Which of 13 films that contain nitrogen has an electron affinity of 2.289 eV, within 0.060 eV? The electron affinity is calculated for one candidate at a time with MS2 in GPAW 26.7.0. All structures are those obtained by prior relaxation with PBEsol. Earlier calculations provide the band gap for every candidate, as shown below.

```
candidate	crystal structure	film	band gap (eV)
In2BN3(110)	–	11 Å, B at the surface	0.28
AlGa2As2N(100)	I-4m2	3.7 Å	0.63
GaN(110)	–	11 Å, Ga at the surface	1.74
Ga5B2N7(110)	–	11 Å, B at the surface	1.53
AlIn2N3(110)	–	11 Å, Al at the surface	0.46
Al2Ga5N7(110)	–	11 Å, Al at the surface	1.85
Ga5In2N7(110)	–	11 Å, In at the surface	0.35
Ga3As2N(11-20)	P3m1	5.6 Å	0.78
InN(110)	–	11 Å, In at the surface	0.48
Ga2PN(11-20)	R3m	5.3 Å	0.95
BN(10-10)	wurtzite	8.8 Å	4.20
GaIn2N3(110)	–	11 Å, Ga at the surface	0.47
ZnGeN2(010)	Pna2_1	9.6 Å	1.77
```

The choice is guided by earlier results for films that contain nitrogen, in which the electron affinity is mostly smaller where the band gap is larger.

Starting with InN(110), the result is 4.821 eV.

The value is too high. BN(10-10) is calculated next, because its band gap of 4.20 eV is larger. The result is 2.272 eV.

The search ends here, as this crystal fulfils the requirement.